We searched among 11 crystals of space group C222 that contain molybdenum for one with a density of 6.86 g/cm³, within 0.20 g/cm³, calculating the density of one candidate at a time with PBEsol in GPAW 26.7.0.

Before any runs were made, the mean atomic mass of every candidate was available, and the table listed it.

| candidate | mean atomic mass (u) |
|---|---|
| Nb2MoSi6 | 50.0 |
| Ti3MoSi8 | 38.7 |
| TiMo2Si6 | 45.4 |
| W2MoSi6 | 70.2 |
| W2MoGe6 | 99.9 |
| WMo2Si6 | 60.5 |
| HfMo2Si6 | 59.9 |
| Cr2MoSi6 | 40.9 |
| Ti2VMoSi8 | 38.9 |
| Ta2MoSi6 | 69.6 |
| Al4Ni2Mo3 | 57.0 |

Earlier data on crystals of space group C222 that contain molybdenum showed a higher mean atomic mass mostly paired with a higher density. The next candidate was chosen with this in mind.

1. We began with Cr2MoSi6 and obtained 5.55 g/cm³.
2. The value lay below the target, so the search moved to a higher mean atomic mass. For Nb2MoSi6, with 50.0 u, the calculation gave 5.93 g/cm³.
3. Drawing a straight line through the last two results, we estimated that the target lay at a mean atomic mass of about 72.3 u. The closest remaining candidate was W2MoSi6 (70.2 u), which gave 8.75 g/cm³.
4. From the last two results, a linear estimate gave a mean atomic mass of about 56.7 u. Of those not yet calculated, Al4Ni2Mo3 was nearest at 57.0 u. It gave 6.76 g/cm³.

This crystal met the target within the tolerance, and the search ended after four runs.